### Finding the biaxial strain in the (0001) plane at which Ru4Si3Ge (R3) reaches a given in-plane stress

The question is at which biaxial strain in the (0001) plane the in-plane stress of Ru4Si3Ge (R3) reaches 7.44 GPa, within 0.80 GPa. I answered it with PET-OMAD-S calculations in UPET. Runs are possible only at -2, -1, +1 and +2 %.

At -1 %, the first run gives -3.92 GPa.

The value so far is too low. Since more stretching needs more tensile stress, the next run was +1 %, which gave 3.69 GPa.

Drawing a straight line through the last two results puts the target near +2.0 %. I ran the nearest setting, +2 %, and got 7.18 GPa.

That is within the tolerance of the target, so the search ends here.